The task is to find the biaxial strain in the (0001) plane that brings the mean nearest-neighbour distance of Pb2Bi2Se5 (P-3m1) to 2.9724 Å, within 0.0020 Å. Each run uses rev-vdW-DF2 in Quantum ESPRESSO 7.5. Runs are possible at -2, -1, 0, +1 and +2 % only.

The search begins at -2 %, which yields 2.9627 Å. So far the result is too low, and stretching a crystal usually moves its atoms apart. The next run therefore uses -1 % and yields 2.9712 Å. The value falls within the tolerance of the target, which ends the search.